Our goal here is an in-plane stress of 1.0 GPa for In3SbAsP (Pm), within 0.2 GPa. We vary the biaxial strain in the (001) plane and calculate each setting with r2SCAN in VASP 6.6.1. The runs are limited to -2, -1, +1 and +2 %, and nothing in between.

We start at −2 % and get −2.5 GPa.

Right now we are too low. Here the physics helps: more stretching needs more tensile stress. That points us to −1 %, which gives −1.2 GPa.

The linear estimate from the last two runs puts the target at about +0.7 %. So we go to +1 %, the nearest setting we have, which gives 1.1 GPa.

That is within the tolerance, so we stop here after three runs.